We search for the pressure that gives Si4Ge5Sn2C (Cm) a lattice parameter b of 3.83 Å within 0.01 Å. The lattice parameter b is calculated with PBE in SIESTA. Only the settings 0, 2, 4 and 6 GPa are available for calculation.

Starting at 0 GPa, the result is 3.94 Å. The last result was too high. The relevant physical fact is that pressure usually shortens the lattice parameters. Accordingly, 4 GPa was chosen next. This run gave 3.87 Å. The last two runs, joined by a straight line, point to about 6.3 GPa. The closest available setting, 6 GPa, gives 3.83 Å. The deviation from 3.83 Å is within the tolerance. In total, the search took three runs.